Among 11 crystals that contain phosphorus, I search for an effective electron mass of 0.456 mₑ within 0.020 mₑ, using PBE in Quantum ESPRESSO for one candidate after another. I list below the minimum direct gap of each candidate, as known from earlier calculations.

| candidate | minimum direct gap (eV) |
|---|---|
| Au2AsPO8 (C2) | 1.73 |
| BPO4 (I-4) | 7.48 |
| Cs3GaP2 (C2/c) | 1.19 |
| Ga2InAsP2 (I-4m2) | 0.52 |
| Ga4As3P (Cm) | 0.46 |
| B4PN3 (P-43m) | 1.72 |
| LiZnP2HO7 (P-1) | 4.63 |
| InBSbP (R3m) | 0.54 |
| GaIn2P3 (Cc) | 0.78 |
| Y2In3BP6 (Cm) | 0.30 |
| Ba3BPO7 (P6_3mc) | 3.45 |

In earlier results for crystals that contain phosphorus, the effective electron mass mostly rises with the minimum direct gap, so a larger minimum direct gap points to a larger effective electron mass. I picked candidates on that basis.

Starting with Ga4As3P, I obtain an effective electron mass of 0.031 mₑ.

That is too low, so I take a crystal with a larger minimum direct gap next: Au2AsPO8, with 1.73 eV. It gives 3.002 mₑ.

A straight line through the last two results puts the target at a minimum direct gap of about 0.64 eV. Of the remaining candidates, InBSbP comes nearest (0.54 eV), and it gives 0.290 mₑ.

The result is too low. I move to a larger minimum direct gap and try Cs3GaP2 (1.19 eV), which gives 0.336 mₑ.

Too low, so next comes B4PN3 with a larger minimum direct gap of 1.72 eV, giving 0.357 mₑ.

I am ending the search without a match. From the results so far and the rule that guided the search, the crystal I want should have a minimum direct gap between 1.72 eV and 1.73 eV, but none of the untried candidates falls in that range. The closest result was that of B4PN3, at 0.357 mₑ.